Search among crystals of space group P3m1 for a given effective hole mass

Among 10 crystals of space group P3m1, the workflow seeks one with an effective hole mass within 0.04 mₑ of 0.57 mₑ, calculating the effective hole mass with r2SCAN in GPAW for one candidate at a time.

The table lists the band gap for each candidate, taken from earlier calculations.

| candidate | band gap (eV) |
|---|---|
| Mg4SiGeO8 | 4.8 |
| Zn2CdS3 | 1.9 |
| CaBeSeS | 2.2 |
| Zn3BeS4 | 3.2 |
| Mg3HgTe2S2 | 1.0 |
| AlBSbP | 0.9 |
| ZnTe | 1.9 |
| MgZnTeSe | 1.0 |
| ScAgS2 | 1.8 |
| Zn3Cd3Te5S | 0.9 |

Within crystals of space group P3m1, candidates with a larger band gap have mostly shown a larger effective hole mass in earlier results, which directs the selection.

1. Starting with Mg3HgTe2S2, the result is 0.31 mₑ.
2. To raise the result, ScAgS2 is tried, with a larger band gap of 1.8 eV. It gives 0.48 mₑ.
3. A straight line through the last two results puts the target at a band gap of about 2.2 eV. Of the remaining candidates, CaBeSeS comes nearest (2.2 eV) and gives 1.21 mₑ.
4. The result lies above the target, so the search moves to a smaller band gap. Zn2CdS3, at 1.9 eV, gives 0.56 mₑ.

This is the crystal being looked for. The search ends after four runs.